## Selecting from iron-doped crystals by change in volume per atom

Using UPET 0.3.1 with PET-OMat-S, we calculate the change in volume per atom of 12 iron-doped crystals, one at a time, until one reaches -1.03 % within 0.07 %. Earlier calculations give the distance to the site's neighbours of each candidate, listed below.

| candidate | crystal structure | defect | mean distance to neighbours (Å) |
|---|---|---|---|
| MgO | wurtzite | Fe-doped, cell of 36 atoms | 2.06 |
| Au5Sn | R32 | Fe-doped, cell of 24 atoms | 2.92 |
| BaRu2O6 | P-31m | Fe-doped, cell of 27 atoms | 2.04 |
| NbAl5Ni2 | I4/mmm | Fe-doped, cell of 32 atoms | 2.58 |
| MgZn3Cd2O6 | P3m1 | Fe-doped, cell of 36 atoms | 2.06 |
| LiMnCoO4 | Imma | Fe-doped, cell of 28 atoms | 2.01 |
| CaZnNiP2 | I-4m2 | Fe-doped, cell of 25 atoms | 2.32 |
| Li4Co3OF8 | Cm | Fe-doped, cell of 48 atoms | 2.12 |
| LaZnNi | P-62m | Fe-doped, cell of 27 atoms | 2.59 |
| AlGaIn2As2P2 | Fmm2 | Fe-doped, cell of 32 atoms | 2.37 |
| ScNi2 | cubic Laves | Fe-doped, cell of 24 atoms | 2.41 |
| LiTi2O4 | spinel | Fe-doped, cell of 28 atoms | 2.02 |

Among iron-doped crystals, a larger distance to the site's neighbours has mostly gone with a smaller change in volume per atom in earlier results. We use this to pick candidates.

1. The first candidate is Fe-doped NbAl5Ni2, with a change in volume per atom of -0.06 %.
2. To bring the value down, the search moves to a larger distance to the site's neighbours and takes Fe-doped Au5Sn (2.92 Å), which gives -1.08 %.

This crystal fits the search, and no further candidates need to be checked.